We sought the share of S replaced by Se at which the bulk modulus of NaInS2 (R-3m) reached 48 GPa to within 1 GPa, using PBEsol calculations in VASP 6.6.1. Runs were possible only at 0, 25, 75 and 100 %.

The search began at 100 %, with a result of 42 GPa. With the first run at one end of the range and its value too low, the remaining settings all lay on one side. We ran 75 % next and obtained 44 GPa. A straight line through the last two runs reached the target at about 25 %. The nearest available setting was 25 %, which gave 48 GPa. That result lay close enough to the target of 48 GPa, so no further runs were made.